**Finding the biaxial strain in the (10-10) plane at which HfSi4GeN8 (R3m) reaches a target effective hole mass**

For HfSi4GeN8 (R3m), which biaxial strain in the (10-10) plane brings the effective hole mass to 0.744 mₑ? We accept a result within 0.005 mₑ. Calculations are done with optB88-vdW, using CP2K 2026.2. The atomic positions and cells were first relaxed with LDA. Runs are possible only at -3, -2, -1 and 0 %.

First run: 0 %. Result: 0.689 mₑ. As the first run was made at an end of the range and fell short, there is just one direction left to explore. Trying -1 % gives 0.717 mₑ.

A straight line through the last two runs reaches the target at about -2.0 %. The nearest available setting is -2 %. It gives 0.746 mₑ. Close enough. The search stops after three runs.